We want the number of layers that brings the band gap of BN (P-6m2) to 4.177 eV, give or take 0.020 eV. Calculations with LDA, run in SIESTA, are used to find it. Before these calculations, all structures were relaxed with rev-vdW-DF2. Runs can only be done at 1, 2, 3 and 4 layers. Nothing in between is available.

Starting at 2 layers, the result is 4.305 eV.
As the value is too high and a single run gives no direction, the next run is at 4 layers. It comes out at 4.180 eV.
Inside the tolerance, so no further runs are needed. Two runs in all.